**Looking through films with (010) faces that contain nitrogen for a target ionisation energy**

To find, among 10 films with (010) faces that contain nitrogen, the one with an ionisation energy of 4.20 eV, within 0.07 eV, I calculated the candidates one by one using PBE in Quantum ESPRESSO 7.5. For each candidate, the band gap is known from earlier calculations. Here they are:

| candidate | crystal structure | film | band gap (eV) |
|---|---|---|---|
| SiGeN2O(010) | Cc | 11.4 Å | 2.35 |
| AlGa2AsPN(010) | – | 7 Å, As at the surface | 1.74 |
| YSc2N3(010) | Immm | 7.0 Å | 0.21 |
| AlGa2P2N(010) | – | 7 Å, P at the surface | 1.74 |
| ScGaN2(010) | Pmmn | 6.7 Å | 1.66 |
| ScAl3N4(010) | Cm | 6.5 Å | 2.49 |
| GaInN2(010) | Cm | 5.1 Å | 0.59 |
| Sc2AlInN4(010) | C2/m | 6.4 Å | 0.49 |
| Ti2N2O(010) | Cmc2_1 | 12.1 Å | 1.89 |
| Sc5InN6(010) | Cmmm | 6.8 Å | 0.85 |

For films with (010) faces that contain nitrogen, earlier results show the band gap and ionisation energy mostly rise together: where the band gap is larger, the ionisation energy is mostly higher as well. That guided the choice.

The first candidate was Sc5InN6(010), with an ionisation energy of 3.83 eV. Since the result was below the target, I moved to AlGa2AsPN(010), with a larger band gap of 1.74 eV, and got 5.43 eV. That is too high, so next I took a crystal with a smaller band gap: ScGaN2(010), whose band gap is 1.66 eV. It gave 4.21 eV. That makes this crystal the one being looked for, and the search stops here.